## Pressure needed for the target lattice parameter a of Al7CoCu4 (Cmm2)

Using PBEsol in Quantum ESPRESSO, we search for the pressure at which the lattice parameter a of Al7CoCu4 (Cmm2) equals 4.50 Å within 0.01 Å. At present, runs can be done only at 0, 4, 8 and 16 GPa.

The first result, at 0 GPa, is 4.65 Å. So far the result is too high, and pressure usually shortens the lattice parameters. The search therefore moves to 8 GPa, giving 4.57 Å.

By a straight line through the last two points, the target lies near 15.0 GPa. At 16 GPa, the closest available, the result is 4.51 Å. The target, 4.50 Å, is met within tolerance. Search complete.